Which of 13 crystals that contain boron has a mean nearest-neighbour distance of 2.1420 Å, within 0.0200 Å? The mean nearest-neighbour distance is calculated for one candidate at a time with LDA in GPAW.

Each candidate is listed below together with its known mean atomic mass.

| candidate | mean atomic mass (u) |
|---|---|
| ScB2C2 (P4/mbm) | 18.12 |
| CrB3 (R-3m) | 21.11 |
| InBAs2 (R3m) | 68.87 |
| MnRh3B2C2 (P-6m2) | 51.16 |
| B4PN3 (Imm2) | 14.53 |
| GaBAsP (R3m) | 46.61 |
| AlBN2 (P-4m2) | 16.45 |
| YScB4 (Pmmm) | 29.52 |
| LaB3C3 (R3m) | 29.62 |
| AlGaIn2B2As6 (Cm) | 66.46 |
| LuBS3 (R-3c) | 56.39 |
| BP (R-3m) | 20.89 |
| ZrB (rock salt) | 51.02 |

Previous calculations on crystals that contain boron show that a larger mean nearest-neighbour distance is mostly found together with a higher mean atomic mass. The next candidate is chosen with this in mind. For the first candidate, LaB3C3, the mean nearest-neighbour distance comes out as 1.6699 Å. Since the value falls short of the target, the next candidate has a higher mean atomic mass. This is AlGaIn2B2As6 (66.46 u), which yields 2.2217 Å. Drawing a straight line through the last two points gives a mean atomic mass of approximately 61.14 u. Among the candidates not yet calculated, LuBS3 (56.39 u) is nearest, and it gives 1.9699 Å. For the target of 2.1420 Å, the mean atomic mass should lie between 56.39 u and 66.46 u, according to the results obtained and the rule applied throughout the search. No untried candidate falls within that window, and the search therefore ends here without a result. The closest value, 2.2217 Å, was found for AlGaIn2B2As6.